Finding the biaxial strain in the (001) plane that gives CoNi2PtSi4 (P2_1/m) its wanted mean nearest-neighbour distance

The task: find the biaxial strain in the (001) plane that gives CoNi2PtSi4 (P2_1/m) a mean nearest-neighbour distance of 2.306 Å, within 0.001 Å. We use PBE in CP2K. Only the settings -1.6, -0.8, 0, +0.8 and +1.6 % are available for a run, and the search stays within them.

The first run, at 0 %, gives 2.315 Å.

The current result is too high. Since stretching a crystal usually moves its atoms apart, the next run moves to -1.6 %, which gives 2.306 Å. This lies within the tolerance, so the search stops after two runs.